The target is a minimum direct gap of 8.54 eV for K2SiF6 (Fm-3m). A deviation of up to 0.01 eV is acceptable. We change the biaxial strain in the (001) plane and calculate with r2SCAN in the unnamed code. Keep in mind that only a few settings are available. They are 0, +0.75, +1.5 and +2.25 %.

Let us start with 0 %. The result is 8.60 eV. The first run sat at one end of the range of settings, and its result came out too high. That leaves settings on one side only. The next run, at +1.5 %, gives 8.49 eV. A linear estimate from the last two runs points to about +0.82 %. We cannot use that exact value. The closest setting is +0.75 %, and it gives 8.54 eV. We have hit the target within the tolerance. The search is over.